Search over pressure for the target c-axis lattice thermal conductivity at 300 K of MgBe2N2 (P-3m1)

Runs with PBEsol in VASP 6.6.1 determine at which pressure the c-axis lattice thermal conductivity at 300 K of MgBe2N2 (P-3m1) equals 30.93 W/(m K), within 0.30 W/(m K). The available runs cover 0, 1.5, 3 and 4.5 GPa and no other settings.

A first run at 0 GPa returns 27.58 W/(m K).
The first run uses a setting at the end of the available range and gives a value that is too low. Only settings on one side remain, so the next run uses 1.5 GPa, which gives 29.24 W/(m K).
From a linear estimate on the last two points, the target lies at about 3.0 GPa. The run at the nearest setting, 3 GPa, gives 31.00 W/(m K).
With the result inside the tolerance around the target of 30.93 W/(m K), the search finishes after three runs.